Pressure required for a target mean nearest-neighbour distance in YGa2 (P6/mmm)

A target mean nearest-neighbour distance of 2.6589 Å, with a tolerance of 0.0020 Å, is set for YGa2 (P6/mmm). The required pressure is located by calculations with r2SCAN in VASP 6.6.1. No settings other than 0, 1, 2 and 4 GPa can be used for runs.

At 0 GPa, a value of 2.6645 Å is obtained in the first run.

The value obtained so far is too high. Since pressure usually brings the atoms closer together, 2 GPa was run next, and 2.6456 Å was obtained.

A linear estimate from the last two runs places the target at about 0.6 GPa. The run is made at 1 GPa, the nearest available setting, and gives 2.6546 Å.

Between the adjacent settings 0 GPa and 1 GPa the result passes 2.6589 Å, but neither run is within the tolerance. The search therefore ends with no setting found. 2.6546 Å, for 1 GPa, is the closest value, and a straight line between the two results reaches 2.6589 Å at about 0.6 GPa.

A complete list of the runs, in the order in which they were carried out, is given below.

```
pressure (GPa),mean nearest-neighbour distance (Å)
0,2.6645
2,2.6456
1,2.6546
```